The density of GaAlSb2 (C2/m) depends on the biaxial strain in the (001) plane. Runs with r2SCAN in VASP are used to find where it comes to 6.04 g/cm³, within 0.02 g/cm³. Runs can only be done at -2, -1, 0, +1 and +2 %. Nothing in between is available.

The search begins at -1 %, with a result of 6.15 g/cm³. So far the result is too high. It is known that stretching a crystal usually lowers its density. This points to +1 % as the next setting, and it gives 6.01 g/cm³.

The runs at -1 % and +1 % fall on either side of the target. A run at 0 %, between the two, yields 6.09 g/cm³. The search ends without a setting inside the tolerance. 6.04 g/cm³ falls between the results for 0 % and +1 %. Closest: +1 %, with 6.01 g/cm³. Interpolating linearly between the two gives roughly +0.6 %.